### Searching crystals of space group P4/mmm for a target formation energy

We searched 14 crystals of space group P4/mmm for one with a formation energy of -0.88 eV/atom, within 0.10 eV/atom. Each candidate was calculated in turn with MACE-MPA-0 in MACE.

Earlier calculations provide the mean nearest-neighbour distance for all candidates. The table lists them.

```
candidate   mean nearest-neighbour distance (Å)
Hf2TaNbC4                                  2.27
NbAu                                       2.84
Sc2CoSn                                    2.81
Ti2CN                                      2.14
GaNi5P                                     2.33
ScPb2AsO6                                  2.10
LuTiN2                                     2.24
SrHfTi2O6                                  2.08
Nb2AgRu                                    2.79
PrMn2Ge2C                                  2.30
GaCo4Ni3                                   2.49
MgCo2CuN                                   2.04
BaSr2Sn3O9                                 2.23
Mg5HgO6                                    2.10
```

Among crystals of space group P4/mmm, a larger mean nearest-neighbour distance mostly goes with a higher formation energy, according to earlier results. This trend guided the search. Sc2CoSn was calculated first. It gives -0.47 eV/atom. The result exceeds the target. Nb2AgRu, with its smaller mean nearest-neighbour distance of 2.79 Å, gives 0.01 eV/atom. Nb2AgRu does not follow the rule of thumb, since its result lies further from the target. The mean nearest-neighbour distance is not the only factor. To lower the result, we chose GaCo4Ni3, whose mean nearest-neighbour distance is smaller (2.49 Å). This gives -0.05 eV/atom. The value is too high. The next candidate, Hf2TaNbC4, has a smaller mean nearest-neighbour distance of 2.27 Å and gives -0.84 eV/atom. Its value matches -0.88 eV/atom within the tolerance, so this crystal is the one we looked for.